Let's find the share of Mg replaced by Zn at which the formation energy of Mg2SnO4 (Pbam) hits -1.876 eV/atom, within 0.040 eV/atom. We use VASP 6.6.1 with PBE for each run. The settings we can run are 0, 25, 50, 75 and 100 %, and those are the only ones available to us.

The first run is at 0 %, and it gives -2.246 eV/atom. Since the first run sat at one end of the range and its value was already too low, there is only one direction left to go. So we move to 25 %, which gives -2.049 eV/atom. Putting a straight line through the last two results puts the target at roughly 47 %. The closest setting is 50 %, and there we get -1.864 eV/atom. That is within the tolerance, and the search stops after three runs.